It is to be determined at which biaxial strain in the (001) plane the density of HfSiO4 (I4_1/amd) reaches 7.077 g/cm³, within 0.010 g/cm³. This is answered by calculations with r2SCAN in VASP. The available settings are limited to -1, -0.5, 0, +0.5 and +1 %, and no runs are possible at other values.

At 0 %, a value of 7.010 g/cm³ is obtained in the first run. So far the result is too low. It is known that stretching a crystal usually lowers its density. The search is therefore moved to -1 %, and 7.105 g/cm³ is obtained.

A linear estimate places the target at about -0.71 %. Since -0.5 % is the nearest setting available, the next run is made there, with a result of 7.057 g/cm³. Neither -1 % nor -0.5 % gives a result within the tolerance, although the target of 7.077 g/cm³ lies between their results and no setting exists between them. The nearest result is 7.057 g/cm³, obtained for -0.5 %. By straight-line interpolation, the target would be reached at about -0.71 %.